A target mean nearest-neighbour distance for Al (fcc): search over the share of Al replaced by Cu

The task is set for Al (fcc). At which share of Al replaced by Cu does its mean nearest-neighbour distance come to 2.555 Å, within 0.010 Å? Calculations with PET-OMat-S in UPET 0.3.1 are used to answer this. The runs are limited to 0, 25, 50, 75 and 100 %.

First, 25 % is tried. It gives 2.771 Å. This result is too high. To find the direction, a second run is needed. At 75 %, it gives 2.599 Å.

Moving on in the same direction, 100 % is tried. It gives 2.554 Å. The result is close enough to 2.555 Å, and the search is complete. An interpolation between the runs places exactly 2.555 Å at about 99.4 %.